### Selecting a candidate by change in volume per atom from cadmium-doped crystals that contain oxygen

Using VASP with PBE, 9 cadmium-doped crystals that contain oxygen are screened one at a time for a change in volume per atom of 2.109 %, within 0.200 %.

For each candidate, the distance to the site's neighbours is already known from earlier calculations:

```
candidate	crystal structure	defect	mean distance to neighbours (Å)
SrTiO3	cubic perovskite	Cd-doped, cell of 40 atoms	2.776
Na2BiSbO6	R3	Cd-doped, cell of 40 atoms	2.427
InGaZnO4	R3m	Cd-doped, cell of 49 atoms	2.203
Y3ScO6	R3	Cd-doped, cell of 30 atoms	2.372
AlInCu2O4	R-3m	Cd-doped, cell of 32 atoms	2.239
AlAuO2	P6_3/mmc	Cd-doped, cell of 32 atoms	2.189
Na3InO2	Pmmm	Cd-doped, cell of 24 atoms	2.024
Mg3Zn5O8	Imm2	Cd-doped, cell of 32 atoms	2.196
Al2SiO5	Pnma	Cd-doped, cell of 32 atoms	2.199
```

Among cadmium-doped crystals that contain oxygen, a larger distance to the site's neighbours has mostly gone with a smaller change in volume per atom in earlier results, and the search uses this as a guide.

Cd-doped AlInCu2O4 was calculated first and gives 0.070 %. Since the result falls short, Cd-doped AlAuO2 is chosen for its smaller distance to the site's neighbours of 2.189 Å. Result: 3.884 %. A straight line through the last two results puts the target at a distance to the site's neighbours of about 2.212 Å. Of the remaining candidates, Cd-doped InGaZnO4 comes nearest (2.203 Å), and it gives 1.301 %. Too low. Moving to a smaller distance to the site's neighbours, the next candidate is Cd-doped Mg3Zn5O8 (2.196 Å), which gives 2.233 %. Target of 2.109 % met. This crystal is the one the search was after.